Biaxial strain in the (100) plane and the refractive index at 193 nm of AgGaS2 (I-42d)

At which biaxial strain in the (100) plane does the refractive index at 193 nm of AgGaS2 (I-42d) equal 2.735, within 0.008? The question is answered by r2SCAN (shifted to the r2SCAN0 gap) calculations in VASP. Results may be obtained at 0, +1.2, +2.4 and +3.6 %, but not at intermediate or other settings.

The first run, at +1.2 %, gives 2.847. The result exceeds the target, but one run does not indicate the direction of change. A second run at +3.6 % gives 2.740. This result lies within the tolerance, and the search ended.